# Finding the biaxial strain in the (110) plane that gives BPO4 (I-4) a chosen band gap

At what biaxial strain in the (110) plane does the band gap of BPO4 (I-4) reach 9.52 eV, to within 0.01 eV? We answer this with calculations using HSE06@PBE in GPAW. The crystal structures used here had been relaxed beforehand with r2SCAN. We can carry out runs at 0, +0.5, +1 and +1.5 % and at no other settings.

We begin at 0 % and obtain 9.57 eV.
An extreme setting was used first, and it produced a value above what we want. The search can only go one way from there. The next run, with +0.5 %, gives 9.52 eV.
That is close enough to the target of 9.52 eV, so we stop.